Finding a crystal with the required longitudinal speed of sound among crystals that contain lead

We seek, among 14 crystals that contain lead, one with a longitudinal speed of sound of 4.259 km/s (tolerance 0.100 km/s). Candidates are calculated one by one with MACE-MPA-0 in MACE 0.3.16. For reference, earlier calculations provide the mean nearest-neighbour distance of every candidate:

| candidate | structure | mean nearest-neighbour distance (Å) |
|---|---|---|
| CaAl2PbO6 | P4/mmm | 2.0591 |
| TiSnPb2O6 | P4/mmm | 2.1526 |
| Si2Ge2SnPb | Cm | 2.4926 |
| PtRhPb4 | Cmme | 2.9508 |
| Ga4SiPb | R3m | 2.7285 |
| PbBiSbO6 | P312 | 2.1042 |
| In2PbO4 | Cc | 2.1034 |
| Li2PbO3 | Cmc2_1 | 1.9987 |
| SiGeSnPbO8 | Pmmm | 1.9306 |
| ScNbPb2O6 | Amm2 | 2.0587 |
| SnPb4Se2S3 | I4/mmm | 2.9722 |
| GeSn2Pb3 | Imm2 | 2.8140 |
| BaPbSO2 | P4/mmm | 2.4867 |
| Pb8Te6SeS | P-1 | 3.1636 |

For crystals that contain lead, earlier results show the longitudinal speed of sound is mostly lower where the mean nearest-neighbour distance is larger. That points the way. First, PtRhPb4: 2.742 km/s. The result is too low, so a crystal with a smaller mean nearest-neighbour distance comes next: BaPbSO2, with a mean nearest-neighbour distance of 2.4867 Å. It gives 3.584 km/s. From the last two results, a straight line places the target at about 2.1146 Å in mean nearest-neighbour distance. We take PbBiSbO6 (2.1042 Å) and obtain 4.212 km/s. That is close enough to the target, so this crystal is the answer.